Finding the share of Hf replaced by Zr that gives HfC (rock salt) the density we want

At what share of Hf replaced by Zr does the density of HfC (rock salt) reach 12.55 g/cm³, to within 0.30 g/cm³? In this example we answer that question with PBE+rVV10L calculations in VASP. Runs are possible at 0, 25, 50, 75 and 100 %, and at no other settings in between or beyond these.

Our first calculation is at 50 %. The result is 9.58 g/cm³. We are below the target, and we cannot tell from one result which way to go. A run at 100 % gives 6.60 g/cm³. Fitting a straight line to the last two runs puts the target at about 0 %. Running at the nearest available setting, 0 %, we obtain 12.68 g/cm³. This is within the tolerance, so the search ends here.